Finding a target formation energy among crystals of space group C2/m

The task is to find a crystal with a formation energy of −1.340 eV/atom, within 0.090 eV/atom. There are 13 crystals of space group C2/m to choose from. We calculate them one by one with PBE in CP2K. The table shows the mean nearest-neighbour distance for each candidate. These values come from earlier calculations.

| candidate | mean nearest-neighbour distance (Å) |
|---|---|
| NaLiCO3 | 1.596 |
| MgZn2Cd2Te5 | 2.915 |
| Sr2TaRuO6 | 2.117 |
| MgZn2Cd2Se5 | 2.704 |
| In4GeO8 | 2.040 |
| Sr2ZrNbO6 | 2.162 |
| Sr2PtSeO6 | 2.007 |
| CaZrPd4P4 | 2.454 |
| SnPb5Se2S4 | 3.004 |
| ZrMo5N6 | 2.177 |
| TaGa6W | 2.699 |
| Ru3PbO8 | 1.986 |
| MgZn2Cd2O5 | 2.165 |

Earlier results for crystals of space group C2/m show a pattern. Those with a larger mean nearest-neighbour distance mostly have a higher formation energy. We use this to choose the next candidate.

We start with TaGa6W. The result is 0.026 eV/atom. The value is above the target. Next comes In4GeO8, whose mean nearest-neighbour distance is smaller at 2.040 Å. The result is −1.402 eV/atom. This crystal meets the target of −1.340 eV/atom. The search ends after two runs.